**Searching among crystals that contain chlorine for a target Young's modulus**

Among 11 crystals that contain chlorine, we look for a Young's modulus of 22.2 GPa, allowing a tolerance of 0.8 GPa. The Young's modulus is computed with PET-MAD-S 1.6 in UPET 0.3.1, one candidate at a time.

Values of the mean nearest-neighbour distance are already available for all candidates from earlier calculations and are summarized in the following table.

```
candidate     structure  mean nearest-neighbour distance (Å)
In2H2Cl3F          Fmmm                                2.150
Cd2AsCl            P3m1                                2.606
K5PS4Cl2           Amm2                                2.655
Na2Zr3Cl8           R3m                                2.654
Cs2AuSbCl6       P4/mmm                                2.815
Rb2CuBiCl6       P4/mmm                                2.740
Cu4Br3Cl          Pm-3m                                2.640
Ag10P2S8ICl3         Cm                                2.362
Cs2Rb2PCl          R-3m                                3.442
BaSrCl4            Pmmn                                3.046
Cs2Pb2Br3Cl3       Amm2                                3.055
```

In crystals that contain chlorine, as earlier results show, those with a larger mean nearest-neighbour distance mostly have a lower Young's modulus. The search is directed accordingly.

1. The search begins with Rb2CuBiCl6. Its Young's modulus is 31.4 GPa.
2. With the result above the target, we continue with BaSrCl4, whose mean nearest-neighbour distance is larger at 3.046 Å. It gives 35.6 GPa.
3. With BaSrCl4, the value moves away from the target rather than toward it, showing that the mean nearest-neighbour distance is not the only factor. The search goes on. Since the result is too high, the next candidate should have a larger mean nearest-neighbour distance. We choose Cs2Rb2PCl, with 3.442 Å, and obtain 14.9 GPa.
4. With the result below the target, we continue with Cs2Pb2Br3Cl3, whose mean nearest-neighbour distance is smaller at 3.055 Å. It gives 22.7 GPa.

This value agrees with the target of 22.2 GPa within the tolerance, so this crystal is the one looked for.